## A target band gap among crystals of space group R3m

Among 8 crystals of space group R3m, I looked for one with a band gap of 1.90 eV, within 0.08 eV. I calculated the band gap with LDA in GPAW, one candidate at a time. All structures come from an earlier relaxation with HSE06, and I used them as they were. The mean atomic mass of each candidate was already known. I list it below.

```
candidate,mean atomic mass (u)
InCdSbSe,106.99
SnPbSe2,120.96
GaCdSbSe,95.72
ZnAlSbTe,85.43
CuCSN,30.41
AgCSN,41.49
SnPbTe2,145.28
Ge3PbTe4,116.94
```

In my earlier results for crystals of space group R3m, those with a higher mean atomic mass mostly have a smaller band gap. I used this to guide the choice, but only within crystals of space group R3m. For the first candidate, SnPbTe2, I obtained 0.38 eV. The result was below the target, so the next run was ZnAlSbTe, with its lower mean atomic mass of 85.43 u. It gave 0.98 eV. Too low. I picked AgCSN next, with a lower mean atomic mass of 41.49 u, and obtained 1.91 eV. Since this result is within the tolerance, I stopped here. This is the crystal the search was for.